For SiGe3O8 (C2/m), the strain along [001] under uniaxial stress is sought at which the mean nearest-neighbour distance equals 1.8507 Å to within 0.0004 Å. The calculations employ rigid-ion Morse and were run in LAMMPS 22 Jul 2025. Only the settings -2.4, -1.6, -0.8 and 0 % are open to calculation in the present work.

The initial run was made at 0 % and produced 1.8559 Å. It is established that stretching a crystal usually moves its atoms apart. Given that the value so far is too high, the next setting to examine is −1.6 %, and its result is 1.8505 Å. This value agrees with the target of 1.8507 Å within the tolerance, and the search ends here. Between the runs, an interpolation places the exact value of 1.8507 Å at about −1.541 %.